## Crystals of four elements with a desired effective hole mass

Among 9 crystals of four elements, we seek one with an effective hole mass of 0.598 mₑ ± 0.040 mₑ, computing candidates in turn with LDA using GPAW 26.7.0. Structures were relaxed beforehand with PBEsol. Previously calculated band gaps of the candidates are given below.

```
candidate           band gap (eV)
ZnPb3Se2S2 (P3m1)             0.7
AlGa3InAs5 (C2)               0.3
SiGeSn2O8 (Imm2)              1.6
Zn2CdSn3O6 (Cm)               1.1
MgZn3Cd2S6 (P31m)             1.6
Sr2TaAlO6 (P4/mmm)            1.0
ZrSiGe4N8 (R3m)               1.9
Mg2ZnCdTe4 (Cm)               1.3
ZrHf2SnO8 (I-42m)             3.6
```

Earlier results for crystals of four elements show that a larger band gap mostly goes with a larger effective hole mass, which guides the choice.

First, Sr2TaAlO6 is calculated: 1.245 mₑ. The value is too high. AlGa3InAs5, with a smaller band gap (0.3 eV), gives 0.059 mₑ. A linear estimate places the target near a band gap of 0.6 eV. The closest remaining candidate, ZnPb3Se2S2 at 0.7 eV, yields 0.547 mₑ. The search ends without a match. The results so far and the guiding rule place the wanted band gap between 0.7 eV and 1.0 eV, but no untried candidate falls in this interval. The closest result is that of ZnPb3Se2S2, at 0.547 mₑ.